**Adjustment of share of W replaced by Mo to reach the required lattice parameter c of NbW3Se8 (Pmm2)**

At which share of W replaced by Mo does the lattice parameter c of NbW3Se8 (Pmm2) come to 5.8836 Å, within 0.0005 Å? rVV10 calculations in the unnamed code were used to find out. The available runs covered 0, 33.3, 66.7 and 100 %, and nothing in between or beyond.

The starting point was 0 %. The result was 5.8755 Å. Since the first run was already at the limit of the range and gave too low a value, the remaining settings all lay in one direction. 33.3 % was selected next. Result: 5.8796 Å.

A linear estimate from the last two results put the target at about 66 %. The run was made at 66.7 %, the closest setting, and gave 5.8839 Å. This satisfied the target value, 5.8836 Å, within the tolerance. The search was stopped after three runs.